The aim was a lattice parameter b of 6.5533 Å for Hf2GeSnO8 (Immm), within 0.0060 Å, by adjusting the pressure. All runs were PBEsol calculations in the unnamed code. Bear in mind that the only settings available for runs are 0, 2.5, 5, 7.5 and 10 GPa.

A first calculation at 0 GPa came out at 6.6684 Å. Because pressure usually shortens the lattice parameters, a value that is too high tells you which side of the range to search. I therefore went to 5 GPa and got 6.6088 Å. A straight line through the last two runs reaches the target at about 9.7 GPa. The nearest available setting is 10 GPa, which gave 6.5563 Å. That falls within the tolerance, so no further runs were needed.